The biaxial strain in the (110) plane at which Cs2YAgF6 (Fm-3m) reaches a given static permittivity

The task here is to find the biaxial strain in the (110) plane at which the static permittivity of Cs2YAgF6 (Fm-3m) comes to 10.94, within 0.20. We answer it by calculation with r2SCAN in the unnamed code. Calculations are available only at the following settings: 0, +1.5, +3 and +4.5 %.

At 0 %, the starting point, the result is 10.28.

A value that is too low at the very edge of the range leaves only one side to search. Of the settings on that side, +3 % comes next. It gives 11.92.

A straight line through the last two points meets the target at about +1.2 %. The nearest available setting, +1.5 %, yields 10.87.

The result meets the target of 10.94 within the tolerance, which ends the search after three runs.